## Searching crystals of three elements for a chosen lattice thermal conductivity at 300 K

Calculations with PET-OMat-S in UPET are used to find which of 13 crystals of three elements has a lattice thermal conductivity at 300 K of 14.6 W/(m K). Candidates are taken one by one, and a deviation of up to 0.9 W/(m K) is accepted. Known values of the transverse speed of sound, from earlier calculations, are listed for each candidate below.

| candidate | structure | transverse speed of sound (km/s) |
|---|---|---|
| MgSiO3 | R-3 | 5.674 |
| CdHgS2 | P3m1 | 1.669 |
| CdP2O6 | P-31m | 3.981 |
| MgZnSe2 | P3m1 | 2.196 |
| HfGeO4 | Pmn2_1 | 3.788 |
| GaAlSb2 | Pmn2_1 | 2.444 |
| TiSiO4 | I-4m2 | 4.865 |
| NaIrS2 | P-3m1 | 2.427 |
| YNiBi | half-Heusler | 2.437 |
| LiTaO3 | R3c | 3.434 |
| GaInO3 | P6_3/mmc | 3.361 |
| BeHg2S3 | Imm2 | 1.939 |
| GaAl3N4 | P-43m | 5.516 |

In crystals of three elements, as earlier results show, the lattice thermal conductivity at 300 K mostly rises with the transverse speed of sound: a higher transverse speed of sound goes with a higher lattice thermal conductivity at 300 K. This guides the search. For a start, MgZnSe2 is taken. Its lattice thermal conductivity at 300 K is 11.1 W/(m K). Too low. The search moves to a higher transverse speed of sound and takes NaIrS2 (2.427 km/s). Its result is 14.2 W/(m K). This crystal meets the target, which ends the search after two runs.